Wanted is the strain along [010] under uniaxial stress at which the density of states near the Fermi level of ZrTaGe2 (Pmm2) comes to 0.55 states/eV per atom, give or take 0.01 states/eV per atom. The answer comes from calculations with PBE in CP2K 2026.2. Results can be obtained at -2.4, -1.6, -0.8 and 0 % only.

The search starts at 0 %. The result is 0.47 states/eV per atom. The first run used an end setting. Its result is too low. So the remaining candidates all lie on one side. The run at -0.8 % comes next. It yields 0.49 states/eV per atom. The value moved the right way but is still short of the target. Going on to -1.6 % gives 0.52 states/eV per atom. A straight line through the last two runs reaches the target near -2.40 %. The nearest available setting is -2.4 %, which gives 0.57 states/eV per atom. The settings -2.4 % and -1.6 % are neighbours. The target 0.55 states/eV per atom lies between their results. Neither result is within the tolerance. The closest is -2.4 %, with 0.57 states/eV per atom. A straight line between the two results reaches 0.55 states/eV per atom at about -2.08 %.

The table lists each run described above, in order.

| strain (%) | DOS within 0.2 eV of the Fermi level (states/eV per atom) |
|---|---|
| 0 | 0.47 |
| -0.8 | 0.49 |
| -1.6 | 0.52 |
| -2.4 | 0.57 |